Calculations with PBEsol in Quantum ESPRESSO determine the biaxial strain in the (110) plane that brings the band gap of CsBr (CsCl type) to 4.49 eV within 0.01 eV. The available settings are limited to -2.4, -1.2, 0, +1.2 and +2.4 %.

Starting at 0 %, the result is 4.44 eV. The value is too low, and the direction is not yet known. A second run at +1.2 % gives 4.36 eV. A straight line through the last two runs reaches the target at about −0.7 %. The nearest available setting, −1.2 %, gives 4.47 eV. Right direction, not far enough. Next −2.4 %: 4.49 eV. The search is complete after four runs, as this result lies within tolerance.

All runs, in the order made:

| strain (%) | band gap (eV) |
|---|---|
| 0 | 4.44 |
| 1.2 | 4.36 |
| −1.2 | 4.47 |
| −2.4 | 4.49 |